## Locating a target minimum direct gap among crystals that contain fluorine

We want to find, among 13 crystals that contain fluorine, one whose minimum direct gap is 6.6 eV to within 0.2 eV. Each candidate is calculated in turn with HSE06@PBE in GPAW. All structures were first relaxed with PBEsol and then used as they were.

The candidates and their known mean atomic mass are these:

```
candidate          structure  mean atomic mass (u)
KAlF4                   Cmmm                    24
LaH2F                 P6/mmm                    40
CaPbF4                P2_1/m                    54
RbKZn2F6              P4/mmm                    37
Na2MgF4               I4/mmm                    21
RbKMg2F6              P4/mmm                    29
CsHgF3      cubic perovskite                    78
KLiSb2F12               R-3m                    32
AlGaAu6F12              R-3m                    75
MgF2                P6_3/mmc                    21
PbF2                P4_12_12                    82
NaF                 P6_3/mmc                    21
BiF3                    Pnma                    66
```

The choice is guided by a trend seen in earlier results for crystals that contain fluorine: a higher mean atomic mass mostly comes with a smaller minimum direct gap.

A first calculation for NaF yields a minimum direct gap of 7.8 eV.

This is too high, so we turn to a crystal with a higher mean atomic mass: KLiSb2F12, with 32 u. It gives 7.5 eV.

The last two results, taken along a straight line, point to a mean atomic mass of about 65 u. Among those left, BiF3 with 66 u is nearest, and it gives 6.7 eV.

The result agrees with 6.6 eV within the tolerance, so this is the crystal that was sought.